### Target minimum direct gap for SnSiO4 (Cmmm): a scan over pressure

We seek the pressure for which the minimum direct gap of SnSiO4 (Cmmm) equals 4.01 eV within 0.03 eV. The calculations are done with G0W0@PBE using VASP 6.6.1. The crystal structures were relaxed beforehand with PBE. Calculations could be carried out at 0, 2, 4 and 8 GPa and at no other settings.

Run one is at 0 GPa, with a result of 3.73 eV. Since the first setting lies at one end of the range, a result that is too low leaves only one side open. The search moves to 2 GPa. This run gives 3.87 eV. By a linear estimate, the target lies at roughly 4.0 GPa. The run is made at 4 GPa, the nearest available setting. It returns 4.01 eV. This is close enough to the target value of 4.01 eV. The search therefore ends.